For ZrTiGe2 (Amm2), the biaxial strain in the (001) plane is changed until the density comes to 6.59 g/cm³, within 0.02 g/cm³. Method: PET-MAD-S 1.6. Program: UPET. Runs are available only at -2, -1, 0, +1 and +2 %.

The search starts at -2 %. The result is 6.91 g/cm³.

So far the value is too high. The search moves to -1 % because stretching a crystal usually lowers its density. Result: 6.82 g/cm³.

The last two runs, joined by a straight line, point to about +1.6 %. The closest available setting is +2 %, which gives 6.60 g/cm³.

This meets the target of 6.59 g/cm³. No further runs.

Each run from the text above is listed here in the order it was done.

| strain (%) | density (g/cm³) |
|---|---|
| -2 | 6.91 |
| -1 | 6.82 |
| 2 | 6.60 |